### Zn3As2 (Pn-3m): finding the pressure that gives a chosen lattice parameter a

Which pressure gives Zn3As2 (Pn-3m) a lattice parameter a of 5.808 Å, within 0.007 Å? To find out, we ran PET-OMAD-S calculations in UPET at several settings. We were able to run the calculations at 0, 1.5, 3 and 6 GPa, and at no other settings.

The first run, at 0 GPa, gives 5.844 Å. Because pressure usually shortens the lattice parameters, a result that is too high tells us which side of the range to try next. We therefore choose 3 GPa and obtain 5.765 Å. From a straight line through the latest two values, the target falls at roughly 1.4 GPa. Running the nearest setting, 1.5 GPa, gives 5.805 Å. This lies within the tolerance, which completes the search.

The runs are gathered below in the order they were performed.

| pressure (GPa) | a (Å) |
|---|---|
| 0 | 5.844 |
| 3 | 5.765 |
| 1.5 | 5.805 |